Finding a target electron affinity among single layers

Goal: pick, from 9 single layers, a crystal with an electron affinity of 5.095 eV within 0.070 eV. The electron affinity comes from PBE+SOC runs in VASP, one candidate at a time. These calculations use structures previously relaxed with PBEsol.

The table below lists the band gap of each candidate from earlier calculations.

\begin{tabular}{lr}
\hline
candidate & band gap (eV) \\
\hline
SnC & 1.143 \\
GeC & 2.139 \\
GeS2 & 1.520 \\
InTe & 1.559 \\
SnS2 & 1.597 \\
CdBi2Se4 & 0.556 \\
SrBi2Se4 & 0.822 \\
SiS2 & 1.711 \\
PbBi2Se4 & 0.535 \\
\hline
\end{tabular}

Earlier results show a trend within single layers. A larger band gap mostly comes with a smaller electron affinity, which points to the next candidate.

1. We start with GeC, which gives 2.684 eV.
2. The value undershoots, so we select CdBi2Se4, whose band gap of 0.556 eV is smaller. This gives 5.106 eV.

That value meets the target, which identifies this crystal and ends the search.